We want the biaxial strain in the (0001) plane at which Mg2CdAsP (P3m1) has a volume per atom of 20.8 Å³, to within 0.1 Å³. To find it we run PBE in GPAW at several settings. Runs are possible only at -1.2, 0, +1.2 and +2.4 %.

The first run, at 0 %, gives 21.2 Å³. Our last value was too high, and since stretching a crystal usually gives it more volume, we know where to look next. The run at -1.2 % gives 20.8 Å³. This is within the tolerance, and the search is complete after two runs.